At which biaxial strain in the (001) plane does the density of Ta2Se8I (I422) reach 5.83 g/cm³, within 0.02 g/cm³? To answer this, we ran PBE calculations in VASP 6.6.1. The available runs cover -1.6, -0.8, 0, +0.8 and +1.6 %, and nothing in between or beyond.

A first calculation at -0.8 % comes out at 6.07 g/cm³. The value so far is too high. Since stretching a crystal usually lowers its density, the next setting to try is +0.8 %, which gives 5.88 g/cm³. The direction was right, the distance not yet. The next run, at +1.6 %, gives 5.80 g/cm³. The results for +0.8 % and +1.6 % bracket the target of 5.83 g/cm³, and there is no setting between them. Neither is within the tolerance, so the search stops without a match. The nearest result is 5.80 g/cm³, from +1.6 %. Connecting the two results by a straight line, the target is met at about +1.30 %.